### Lattice parameter b of Ge2Sb2Te3S2 (Cm) versus pressure: search for a target value

Runs with r2SCAN in VASP determine at which pressure the lattice parameter b of Ge2Sb2Te3S2 (Cm) comes to 5.93 Å, within 0.01 Å. Results can be obtained for 0, 2, 4 and 6 GPa, but not for intermediate or other settings.

The run at 2 GPa comes first and gives 5.84 Å. Because pressure usually shortens the lattice parameters, a value that is too low points to the next setting, 0 GPa. It gives 5.93 Å. This is within tolerance of the target, 5.93 Å, and the search ends after two runs.